For K2NaBiF6 (P4/mmm), we search for the pressure at which the density equals 4.066 g/cm³ within 0.020 g/cm³. All runs use PBEsol in VASP. Runs are possible at 0, 1.5, 3 and 6 GPa, and at no other setting.

The first run, at 0 GPa, gives 3.768 g/cm³. We know that pressure raises the density. With the current value too low, this points to 1.5 GPa, which yields 3.924 g/cm³.

A linear estimate puts the target at about 2.9 GPa. The closest available setting is 3 GPa, which yields 4.053 g/cm³. The result meets the target 4.066 g/cm³ within the tolerance, and we stop here after three runs.